**Which of the crystals of three elements has the wanted effective electron mass**

The aim is to find, among 15 crystals of three elements, one with an effective electron mass of 0.477 mₑ, within 0.010 mₑ. Candidates are calculated one by one with optB88-vdW in SIESTA. Structures had been relaxed with PBEsol before these calculations.

From earlier calculations, the band gap is known for every candidate:

```
candidate            band gap (eV)
AlInO3 (R3c)                   2.5
Ba2SrF6 (P-3m1)                6.7
Mg5Hg2O7 (R-3m)                1.2
ZrSiC2 (R3m)                   1.0
AlInAs2 (P3m1)                 0.5
LiNbO3 (R-3c)                  2.5
Sr6GaAs5 (P6_3/mcm)            0.9
Sr6GaP5 (P6_3/mcm)             1.1
Ca2In2O5 (Ima2)                1.2
HfZnO3 (R3c)                   3.8
Sr2In2O5 (Ima2)                1.1
TiSiC2 (P3m1)                  1.2
Al4As3P (R3m)                  1.5
Y4AlN5 (R-3m)                  0.3
SnSiO4 (C222_1)                3.0
```

For crystals of three elements, earlier results link a larger band gap to a larger effective electron mass in most cases, which helps pick the next candidate.

AlInO3 comes first. Its effective electron mass is 0.294 mₑ. The result falls short of the target, so a crystal with a larger band gap follows. HfZnO3, with 3.8 eV, gives 0.404 mₑ. The last result is too low. A larger band gap points to Ba2SrF6 (6.7 eV), which gives 0.481 mₑ. The result lies within the tolerance, so this is the crystal being sought.